Which of 16 crystals that contain hafnium has a formation energy of -1.62 eV/atom, within 0.10 eV/atom? To answer this, the candidates are calculated one at a time with r2SCAN+D3(BJ) in the unnamed code. Below, the mean nearest-neighbour distance of each candidate is given. All values stem from earlier calculations.

| candidate | structure | mean nearest-neighbour distance (Å) |
|---|---|---|
| HfSnSe2S2 | P3m1 | 2.603 |
| Hf2TiSe4S2 | C2/m | 2.554 |
| Hf2AlPt2Sb | I-42d | 2.657 |
| HfO2 | Pca2_1 | 2.057 |
| Hf4TiTa3Si8 | Pmm2 | 2.614 |
| ZrHf2Nb2S10 | Cm | 2.501 |
| ZrHfSe6 | P-1 | 2.532 |
| Hf2Te3Se | Cm | 2.773 |
| Zr3HfO8 | P-4m2 | 2.069 |
| HfAl2 | P6_3/mmc | 2.728 |
| Zr3HfSe8 | P-4m2 | 2.666 |
| ZrHf2TiO8 | C222 | 2.004 |
| HfWO5 | I4mm | 1.860 |
| ZrHf3Te4Se3S | Cm | 2.706 |
| Ba2HfO4 | I4/mmm | 2.243 |
| HfTi2Se6 | P-31m | 2.572 |

Among crystals that contain hafnium, the mean nearest-neighbour distance and the formation energy mostly rise together. So a larger mean nearest-neighbour distance points to a higher formation energy. This guides the next choice. The search starts with HfO2. It gives -3.82 eV/atom. This is too low. So the next candidate should have a larger mean nearest-neighbour distance. It is HfSnSe2S2, with a mean nearest-neighbour distance of 2.603 Å. It gives -1.11 eV/atom. By a linear estimate, the target needs a mean nearest-neighbour distance of about 2.500 Å. Among the remaining crystals, ZrHf2Nb2S10 is closest (2.501 Å). It gives -1.61 eV/atom. This is the crystal that was looked for. The search ends here.